Among 13 crystals that contain indium, one is sought whose lattice thermal conductivity at 300 K equals 6.6 W/(m K), to within 0.9 W/(m K). Candidates are calculated one after another with PET-OMat-S+D3(BJ), using UPET.

Previous calculations have established the Debye temperature of each candidate, and these values are summarized in the table.

```
candidate   structure  elastic Debye temperature (K)
AlInAs2         P-4m2                            287
Al2InAsP2        Imm2                            375
Al5InP6          C222                            471
Ga4In3P7          R3m                            343
Al2InSbP2        Imm2                            317
CuInS2          P-4m2                            272
Al2InP2N         Imm2                            458
Ga5InP6          P3m1                            381
Ga4In3Sb7         R3m                            204
Ga4In3As7         R3m                            263
Ga5InSb6         P3m1                            227
In4SbP3         P-43m                            253
AlGaIn2As4      P-4m2                            273
```

Among crystals that contain indium, previous calculations indicate that a higher Debye temperature generally accompanies a higher lattice thermal conductivity at 300 K. The search is directed accordingly.

The search begins with Al2InSbP2, for which the calculation gives 12.9 W/(m K). Since the value exceeds the target, the search turns to a crystal with a lower Debye temperature, namely Ga4In3As7 (263 K). The result is 11.6 W/(m K). This result is too high, so a crystal with a lower Debye temperature is taken next: Ga4In3Sb7, whose Debye temperature is 204 K. It gives 6.5 W/(m K). With this value the search is complete, as this crystal meets the requirement.